To determine the biaxial strain in the (110) plane at which SiGeSn2O8 (I-4) attains a band gap of 1.464 eV, within 0.009 eV, a series of PBEsol calculations was carried out in VASP. Only the settings -0.8, 0, +0.8 and +1.6 % can be examined, as the runs are restricted to these values.

The first calculation, at 0 %, gives 1.593 eV.

This is too high, and a single run does not show in which direction to move, so a second calculation is made at -0.8 %. It gives 1.646 eV.

The straight line connecting the two latest results crosses the target at about +1.95 %, and the nearest available choice, +1.6 %, gives 1.461 eV.

This lies within the tolerance, and the search ended there.